Dependence of the Drude plasma energy of MgNi3C (Pm-3m) on pressure, with a search for a set value

The aim is to find the pressure that brings the Drude plasma energy of MgNi3C (Pm-3m) to 3.448 eV within 0.008 eV, using PBEsol calculations performed in VASP 6.6.1. The available runs are restricted to the settings 0, 3, 6 and 12 GPa.

At 0 GPa, the first run yields 3.374 eV. Because the initial run was made at the extreme setting and its value was too low, the search could continue in one direction only. At 6 GPa the value is 3.452 eV. This lies within the tolerance, and the search is complete after two runs.